# Searching crystals that contain nitrogen for a target minimum direct gap

Which of 11 crystals that contain nitrogen has a minimum direct gap of 0.42 eV, within 0.08 eV? We calculate the minimum direct gap one candidate at a time with PBE in FLEUR MaX-R8.1. Structural relaxation was done separately, with PBEsol.

Each candidate's mean atomic mass is known beforehand and given below.

| candidate | structure | mean atomic mass (u) |
|---|---|---|
| YScInN3 | P3m1 | 48 |
| Ca6SbPN2 | P4/mmm | 42 |
| YAl2InN4 | Pmm2 | 39 |
| AlIn2N3 | P3m1 | 50 |
| Ca6AsPN2 | P4/mmm | 37 |
| AlSbN2 | Pmc2_1 | 44 |
| ScGaN2 | P-4m2 | 36 |
| Mg2NCl | R-3m | 25 |
| La2AsN | P3m1 | 92 |
| Sc2AlN3 | C2/c | 26 |
| GaIn4N5 | R-3m | 60 |

The choice is guided by earlier results for crystals that contain nitrogen: where the mean atomic mass is higher, the minimum direct gap is mostly smaller.

We start with YAl2InN4, which gives 1.30 eV. Above target, so we choose a higher mean atomic mass. GaIn4N5 (60 u) gives 0.33 eV. The linear estimate from the last two results is a mean atomic mass of about 58 u. AlIn2N3, with 50 u, is nearest among those left and gives 0.38 eV. With this result, the crystal that was looked for is found after three runs.